The question was at which biaxial strain in the (110) plane the minimum direct gap of GaAs (zinc blende) reached 0.51 eV, within 0.01 eV. I answered it with calculations using PBEsol in VASP 6.6.1. Runs were possible at -2, -1, 0 and +1 % and at no other settings.

The first run, at 0 %, gave 0.43 eV. The value was below the target, but a single run gave no direction, so I tried +1 % as well. That gave 0.24 eV.

The result moved the wrong way, so the next setting was -1 %, on the opposite side. It gave 0.48 eV. That moved in the right direction but fell short, so I went further, to -2 %, which gave 0.51 eV. That was within the tolerance of the target, so the search stopped there.

All runs mentioned so far are collected below in the order they were carried out.

```
strain (%)  minimum direct gap (eV)
0                              0.43
1                              0.24
-1                             0.48
-2                             0.51
```